Search of crystals that contain tin for a set value of elastic constant C44

Which of 8 crystals that contain tin has an elastic constant C44 of 57.65 GPa, within 2.00 GPa? To answer this, the elastic constant C44 is calculated for one candidate at a time with MACE-MPA-0 in MACE 0.3.16.

Previous calculations give the volume per atom for each of the candidates. These values are set out in the table that follows.

| candidate | structure | volume per atom (Å³) |
|---|---|---|
| Ba3Ru2SnO9 | P-3m1 | 13.94 |
| In7Cu4Sn | P-43m | 22.07 |
| SiGe6Sn3 | R3m | 26.40 |
| Ag2SnPbO4 | P-6m2 | 17.54 |
| FeCo2SnC | P4/mmm | 11.23 |
| SnTe | rock salt | 32.72 |
| Ge2SnTeSe2 | P3m1 | 26.89 |
| Au2PdSn | Heusler | 18.59 |

In earlier results for crystals that contain tin, a lower elastic constant C44 was mostly found where the volume per atom was larger. This relation, limited to crystals that contain tin, is used to select candidates. The first candidate is FeCo2SnC, with an elastic constant C44 of 81.18 GPa. The value is too high. A crystal with a larger volume per atom is taken next, Ag2SnPbO4 (17.54 Å³), and gives 9.98 GPa. On a straight line through the two latest results, the target corresponds to a volume per atom of about 13.32 Å³. Among the remaining candidates Ba3Ru2SnO9 is nearest, with 13.94 Å³. Its value is 59.02 GPa. This crystal matches the target within the tolerance and is the one sought.